### Searching crystals that contain sulfur for a given minimum direct gap

The task is to pick from 11 crystals that contain sulfur the one whose minimum direct gap comes within 0.1 eV of 3.4 eV. Calculations with HSE03 in VASP are run for one candidate at a time. Before these calculations, the structures were relaxed with r2SCAN, a different method. Before any calculation, the mean atomic mass of all candidates is known. It is listed below.

```
candidate	structure	mean atomic mass (u)
CuCSN	P6_3mc	30.41
GaCuSeS	Pmm2	61.08
PdS	P4_2/m	69.24
InCuSeS	Pmm2	72.35
Zn4CdSe2S3	R3m	62.81
Mg2SeS	R3m	39.91
Pb5TeSe2S2	I-4m2	138.57
Sc2PbB2S7	R32	45.26
ZnHg3Se2S2	Cm	111.15
TiSn3Se2S6	C2	62.86
GaAgTeS	I2_12_12_1	84.31
```

Earlier results for crystals that contain sulfur show that mean atomic mass and minimum direct gap mostly move in opposite directions, so that a higher mean atomic mass tends to go with a smaller value of minimum direct gap. We use this to guide the choice among the candidates. We start with GaAgTeS, for which the calculation gives 1.4 eV. That falls short, so we pick a candidate with a lower mean atomic mass, namely CuCSN (30.41 u), which yields 3.4 eV. With this result the search ends, since the crystal matches the target of 3.4 eV.